The question was at which biaxial strain in the (010) plane the density of Zr3HfO8 (Amm2) would come to 6.954 g/cm³, with a tolerance of 0.009 g/cm³. Calculations with PET-OMat-S in UPET 0.3.1 were used to answer it. Calculations were possible only at -1, -0.5, 0, +0.5 and +1 %, so the search was restricted to these settings.

The search began with a run at 0 % and a result of 6.994 g/cm³. The value at that point was too high. Since stretching a crystal usually lowers its density, the next run used +1 %, which gave 6.910 g/cm³. A straight line through the last two runs reached the target at about +0.48 %. The nearest available setting was +0.5 %, which gave 6.953 g/cm³. That result was close enough to 6.954 g/cm³, so the search stopped after three runs.